### A worked example: biaxial strain in the (0001) plane and the mean nearest-neighbour distance of TaSi2C3 (P3m1)

For TaSi2C3 (P3m1), we look for the biaxial strain in the (0001) plane that gives a mean nearest-neighbour distance of 1.9336 Å (within 0.0010 Å). Calculations with PET-MAD-S 1.6 in UPET 0.3.1 will tell us. Our choice is limited to -2.4, -1.6, -0.8 and 0 %. Any other setting is outside what we can compute.

We start at 0 %. The result is 1.9376 Å. We are too high at the moment. Recall that stretching a crystal usually moves its atoms apart. This points us to −1.6 %, which gives 1.9266 Å. Fit a straight line to the last two points. The target falls at roughly −0.58 %. So we run at −0.8 %, the nearest setting. We get 1.9335 Å. That meets the tolerance. No further runs are needed.